The target is a density of 4.052 g/cm³ (within 0.010 g/cm³) for Cs2InAgCl6 (Fm-3m). Calculations with PBE in VASP locate the required pressure. We considered exclusively the values 0, 0.5, 1, 1.5 and 2 GPa.

The first run, at 0 GPa, gives 3.852 g/cm³.
Because pressure raises the density, a result that is too low points to 0.5 GPa as the next setting. This run gives 3.925 g/cm³.
From a straight line through the two latest results, the target lies near 1.37 GPa. We use 1.5 GPa, the closest setting, and obtain 4.056 g/cm³.
This value is within the tolerance, and the search stops here after three runs.